**Looking through crystals that contain platinum for a set value of density of states near the Fermi level**

This search goes through 11 crystals that contain platinum one at a time, calculating the density of states near the Fermi level with LAK in VASP, until one reaches 1.09 states/eV per atom within 0.02 states/eV per atom. The geometries used here come from an earlier relaxation with LDA.

Each candidate's mean atomic mass is already on hand and is given in the table below.

| candidate | structure | mean atomic mass (u) |
|---|---|---|
| LiPt7 | Fm-3m | 171.6 |
| NiPt2IrSi2 | R-3m | 116.2 |
| Ni2PdPtSi4 | Pm | 66.4 |
| PdPt3Si3Ge | Pm | 106.1 |
| Ni4PtGe3 | Pm | 81.0 |
| Mn2FePt3 | Cmmm | 125.2 |
| PdPtSi2 | Pmn2_1 | 89.4 |
| NiPtSiGe | Pmn2_1 | 88.6 |
| NiPt2RuSi2 | R-3m | 101.0 |
| Ni3PtSi3Ge | Pm | 66.0 |
| LaPtSi | I4_1md | 120.7 |

Previous results suggest that, for crystals that contain platinum, the density of states near the Fermi level is mostly higher where the mean atomic mass is higher. Candidates are picked with this in mind. A first run on NiPt2RuSi2 returns a density of states near the Fermi level of 0.64 states/eV per atom. The value falls short, so we pick LiPt7, with a higher mean atomic mass of 171.6 u. Result: 1.08 states/eV per atom. This crystal is the one sought, and the search ends.